# Finding the pressure that gives SnPb6S7 (R-3m) a chosen density

At what pressure does the density of SnPb6S7 (R-3m) reach 7.12 g/cm³, to within 0.03 g/cm³? We answer this with calculations using PBE in SIESTA. Only the settings 0, 1.5, 3 and 4.5 GPa are open to calculation, and no values in between can be tried.

Starting at 0 GPa, we find 6.93 g/cm³.

So far the value is too low. Physics gives a clear hint here: pressure raises the density. Following that hint, we move to 1.5 GPa and obtain 7.11 g/cm³. This is within the tolerance, and the search ends here after two runs.